Which pressure gives WGePbO6 (P2) the wanted minimum direct gap

The goal is the pressure at which WGePbO6 (P2) has a minimum direct gap of 5.015 eV, to within 0.030 eV. Runs use HSE06@PBE in GPAW. Before these calculations, all structures had been relaxed with PBEsol. Only the settings 0, 0.5, 1 and 2 GPa are available for runs.

A first run at 0 GPa yields 5.205 eV.

1 GPa is tried next and gives 4.899 eV. It was the only direction left, because the first run used an extreme setting and its value was too high.

The last two runs, joined by a straight line, point to about 0.62 GPa. The closest setting we can use is 0.5 GPa, giving 5.035 eV.

This matches the target of 5.015 eV within tolerance. The search stops after three runs.